For Ru (hcp), the pressure is sought at which the lattice parameter c comes to 4.2645 Å, with a tolerance of 0.0010 Å. Each run uses EAM as implemented in LAMMPS. The available runs are restricted to the settings 0, 4, 8 and 16 GPa.

A first calculation at 0 GPa gives 4.2878 Å. As the current value is too high and pressure usually shortens the lattice parameters, the search moves to 8 GPa. The result there is 4.2723 Å. The last change went the right way but fell short, so the next run is made further on, at 16 GPa. It gives 4.2650 Å. This lies within the tolerance, and the search is complete after three runs.